We run GPAW with PBEsol at several values of the biaxial strain in the (11-20) plane until the strain normal to the plane of Mg2TeS (P3m1) lies within 0.2 % of −1.1 %. The setup permits runs at -2, -1, +1 and +2 %. No intermediate or further settings enter the calculation.

We begin with a run at −2 %. It gives 2.3 %. The current value is too high. Since a crystal that is stretched in a plane usually gets thinner across it, the search moves to −1 %, which gives 1.1 %. A linear estimate from the last two runs places the target near +0.8 %. We run at +1 %, the closest setting available, and obtain −1.0 %. With this result inside the tolerance around the target of −1.1 %, the search concludes after three runs.